We determine, through calculations with PBEsol in VASP 6.6.1, the share of P replaced by N at which the lattice parameter a of GaP (zinc blende) equals 4.5108 Å within 0.0500 Å. Runs were possible at 0, 25, 50, 75 and 100 % and at no other settings, which limits the question to these points.

We begin at 50 %, which yields 4.9728 Å.

Since the value is too high and one point gives no direction, we try 75 % next, which yields 4.7420 Å.

Since the last change was in the right direction but too small, we go further to 100 % and obtain 4.4964 Å.

This lies within the tolerance, so the search ends here.

Between the calculated points, a value of exactly 4.5108 Å would correspond to about 98.5 %.

All of these runs are collected in the following table in the order in which they were carried out.

```
share replaced (%),a (Å)
50,4.9728
75,4.7420
100,4.4964
```